I want the strain along [001] under uniaxial stress at which GaCo (CsCl type) has a Fermi velocity of 2.79 ×10⁵ m/s, to within 0.02 ×10⁵ m/s. The runs are r2SCAN-L calculations in VASP. I can only run the calculations at 0, +1.2, +2.4 and +3.6 %.

Run 1, at 0 %, gives 2.56 ×10⁵ m/s. With the first run at an end of the range and its value too low, only settings on one side remain. I tried +2.4 % and got 2.80 ×10⁵ m/s. That is inside the tolerance, and I need no further runs. Interpolating between runs places exactly 2.79 ×10⁵ m/s near +2.30 %.